Of 9 crystals of space group Amm2, one is sought whose estimated Vickers hardness comes to 4.5 GPa, within 0.1 GPa. Each candidate is calculated in turn with r2SCAN in the unnamed code. The table gives the bulk modulus of the candidates, known from earlier calculations.

```
candidate	bulk modulus (GPa)
In4As3P	60.26
Ga3InSb4	49.43
Al4AsP3	86.66
GaIn3P4	71.66
GaIn3As2P2	65.70
In4SbAsP2	57.03
Ga4SbAsP2	72.47
Al4As3P	79.38
Al2In2Sb3As	52.54
```

For crystals of space group Amm2, earlier results link a higher bulk modulus to a higher estimated Vickers hardness in most cases. The choice of the next candidate follows this trend.

The first candidate is Al4As3P, with an estimated Vickers hardness of 7.0 GPa. Too high, so the search moves to a lower bulk modulus. The choice is Al2In2Sb3As, with 52.54 GPa, which gives 4.3 GPa. The last two results, joined by a straight line, call for a bulk modulus near 54.53 GPa. Among those left, In4SbAsP2 (57.03 GPa) is closest. It gives 4.3 GPa. Since the value lies below the target, In4As3P is chosen next for its higher bulk modulus of 60.26 GPa. It yields 4.6 GPa. This crystal meets the target of 4.5 GPa within the tolerance and is the one that was looked for.